The goal is a density of 5.59 g/cm³, within 0.01 g/cm³, for Ti4VCN4 (Immm). The setting to adjust is the biaxial strain in the (001) plane, and each run uses PET-OMAD-S in UPET 0.3.1. Runs can only be set up at the following settings: -1.5, -1, -0.5 and 0 %.

At -1 %, the first run gives 5.66 g/cm³. So far the result is too high, and it is known that stretching a crystal usually lowers its density. The search therefore continues with 0 % and obtains 5.59 g/cm³. This result lies within the tolerance, and the search ends here.